Finding the pressure at which InAgS2 (R-3m) reaches a target volume per atom

Which pressure gives InAgS2 (R-3m) a volume per atom of 17.860 Å³? We accept results within 0.100 Å³. The calculations use SIESTA 5.4.2 with PBEsol. We can only run the calculation at 0, 4, 8 and 16 GPa. No other settings are available.

The first run, at 16 GPa, gives 16.884 Å³. From physics we know that pressure lowers the volume per atom. The current value is too low, so we move to 4 GPa. The result is 18.546 Å³. We draw a straight line through the last two results. It meets the target near 9.0 GPa. We run at 8 GPa, the closest setting, and get 17.889 Å³. That is within the tolerance, so the search stops here.